# Setting the uniaxial stress of InGe2SbTe5 (P3m1) by varying the strain along [1-100] under uniaxial stress

For InGe2SbTe5 (P3m1), we look for the strain along [1-100] under uniaxial stress that brings the uniaxial stress to 0.3 GPa, within 0.1 GPa. The runs are done with rVV10 in the unnamed code. Runs can only be done at -1.6, -0.8, +0.8 and +1.6 %. Nothing in between is available.

At -0.8 %, the first calculation yields -0.3 GPa. We know that more stretching needs more tensile stress. With the value so far too low, the next setting to try is +1.6 %. It gives 0.7 GPa. The linear estimate from the last two runs puts the target near +0.64 %. We run at +0.8 %, the closest setting, and obtain 0.4 GPa. This lies within the tolerance, and the search ends.

Below, the runs discussed above are listed in the sequence in which they were performed.

```
strain (%)  uniaxial stress (GPa)
-0.8                         -0.3
1.6                           0.7
0.8                           0.4
```